## Finding the pressure that gives PtSi (Pnma) a chosen density

For PtSi (Pnma), the density depends on the pressure. We look for the setting that gives 12.66 g/cm³, within 0.03 g/cm³, using r2SCAN in the unnamed plane-wave code. Runs can only be made at 0, 3, 6 and 12 GPa.

At 0 GPa, the starting point, the value comes out as 12.29 g/cm³. Here the result is too low. Since pressure raises the density, we can tell where to look rather than guess. The next run uses 3 GPa, and it yields 12.48 g/cm³. Drawing a straight line through the last two results, we expect the target near 5.8 GPa. We run at 6 GPa, the closest setting available, and obtain 12.66 g/cm³. The result lies within the tolerance, so no further runs are needed.